We asked at which share of Ni replaced by Ru the volume per atom of Ni4SiGe (Pmn2_1) reaches 11.858 Å³, to within 0.100 Å³, and answered this with r2SCAN calculations in the unnamed code. Only the settings 0, 25, 62.5, 75 and 100 % are accessible in these calculations.

Starting at 75 %, we obtain 12.854 Å³. This lies above the target. To learn in which direction the value changes, a second run was made at 62.5 %, giving 12.576 Å³. The linear estimate based on the last two runs is about 30 %. At 25 %, the nearest setting available, the result is 11.799 Å³. The result falls within the tolerance, which completes the search after three runs.